Which of the crystals of space group Amm2 that contain tin has the wanted density?

The search covers 15 crystals of space group Amm2 that contain tin, looking for a density of 2.2 g/cm³ within 0.3 g/cm³. I calculated the density for one candidate at a time, with PBE in VASP 6.6.1. For each candidate, the mean atomic mass is already known, as listed below.

<table>
<tr><th>candidate</th><th>mean atomic mass (u)</th></tr>
<tr><td>BaSn2PbO6</td><td>67.8</td></tr>
<tr><td>Zr2SnPb3O9</td><td>71.1</td></tr>
<tr><td>Mg14ZnSn</td><td>32.8</td></tr>
<tr><td>Li4SiSnAs4</td><td>47.4</td></tr>
<tr><td>MgCdSn2O4</td><td>54.8</td></tr>
<tr><td>Li4SiSnP4</td><td>29.8</td></tr>
<tr><td>Ag2AuSn</td><td>132.9</td></tr>
<tr><td>Ni3Cu3Sn2</td><td>75.5</td></tr>
<tr><td>ScNbSn2O6</td><td>47.1</td></tr>
<tr><td>Ti5NiGeSn</td><td>61.2</td></tr>
<tr><td>HfSnPb2O6</td><td>80.8</td></tr>
<tr><td>Ca2ZnSn</td><td>66.1</td></tr>
<tr><td>Li4SiSnSb4</td><td>66.2</td></tr>
<tr><td>CaTi2SnO6</td><td>35.1</td></tr>
<tr><td>KLuSn2O6</td><td>54.7</td></tr>
</table>

Earlier results for crystals of space group Amm2 that contain tin show that those with a higher mean atomic mass mostly have a higher density. That gives a sensible way to choose which candidate to try. The first candidate is BaSn2PbO6, and its density comes out at 7.7 g/cm³. The value is too high. Going to a lower mean atomic mass leads to Mg14ZnSn at 32.8 u, which gives 2.4 g/cm³. This is close enough to the target of 2.2 g/cm³, so the search ends here, after two runs.